### Search over strain along [110] under uniaxial stress for a target mean nearest-neighbour distance of Cu2ZnSnS4 (I-4)

Calculations with VASP at the r2SCAN level are used to find the strain along [110] under uniaxial stress at which Cu2ZnSnS4 (I-4) has a mean nearest-neighbour distance of 2.3140 Å ± 0.0006 Å. Calculations are available only at -3.6, -2.4, -1.2 and 0 %.

A first calculation at 0 % gives 2.3221 Å.
The current value is too high. Since stretching a crystal usually moves its atoms apart, the next setting is -2.4 %, which gives 2.3142 Å.
The result matches 2.3140 Å within the tolerance. The search ends after two runs.